Task: among 15 crystals that contain antimony, find one with a band gap of 3.218 eV ± 0.080 eV. Each candidate is calculated separately with HSEsol in VASP. Structures were relaxed beforehand with r2SCAN.

For all candidates, the mean atomic mass is known in advance:

```
candidate,mean atomic mass (u)
Al2SbP (Pm),52
Al6SbAs2P3 (Pm),44
InCdSbS (R3m),95
ScSbO4 (Cmmm),38
AlBSb2 (P-4m2),70
BSb (wurtzite),66
Ga2SbP (P3m1),73
Ga2SbAs (P3m1),84
Ge2Sb2Te5 (Cm),114
Al8SbAs7 (Pm),54
LiSbSe2 (Pmmn),72
GaIn2SbAs2 (Imm2),95
AlIn3Sb3P (P3m1),96
AlIn2Sb2As (I-4m2),96
CaCd2Sb2 (P-3m1),102
```

Among crystals that contain antimony, a higher mean atomic mass has mostly gone with a smaller band gap in earlier results, and the search uses this. We start with LiSbSe2 and obtain 0.354 eV. The result is below the target. We move to a lower mean atomic mass and take ScSbO4 (38 u), which gives 3.268 eV. It meets the target 3.218 eV, and the search ends with this crystal.